# Crystals that contain tantalum screened for a target density of states near the Fermi level

Task: among 10 crystals that contain tantalum, find one with a density of states near the Fermi level of 0.76 states/eV per atom ± 0.03 states/eV per atom. Candidates are calculated one by one with r2SCAN+SOC in the unnamed code.

The volume per atom of each candidate, taken from earlier calculations, is listed below.

| candidate | structure | volume per atom (Å³) |
|---|---|---|
| TaC | P-62m | 12.106 |
| TiTaCu2 | P-6m2 | 14.777 |
| TaMoCN | Pmm2 | 10.581 |
| ZrTaCN | R3m | 11.652 |
| Ta2C | CdI2 type | 13.785 |
| Ta5Mo3 | P4/mmm | 16.965 |
| TaWCN | Pmm2 | 10.601 |
| TaW5Mo2 | I4/mmm | 16.051 |
| TaNb4C2N3 | P-6m2 | 11.105 |
| Ta2P3 | P-6m2 | 16.911 |

Previous results show that, for crystals that contain tantalum, the volumes per atom and densities of states near the Fermi level mostly rise together: a larger volume per atom goes with a higher density of states near the Fermi level. The choice was made accordingly.

First run, ZrTaCN: density of states near the Fermi level 0.29 states/eV per atom. Too low. Next is TaW5Mo2, whose volume per atom is larger (16.051 Å³). Result: 0.41 states/eV per atom. Below target, hence a candidate with a larger volume per atom: Ta5Mo3 (volume per atom 16.965 Å³) gives 0.88 states/eV per atom. Linear estimate: volume per atom about 16.732 Å³. The closest remaining candidate is Ta2P3, at 16.911 Å³. Result: 0.60 states/eV per atom. Closest result so far: 0.88 states/eV per atom, for Ta5Mo3. By the guiding rule and the computed values, the wanted volume per atom should fall between 16.911 Å³ and 16.965 Å³. No untried candidate is found there, so the search toward 0.76 states/eV per atom is closed after four runs.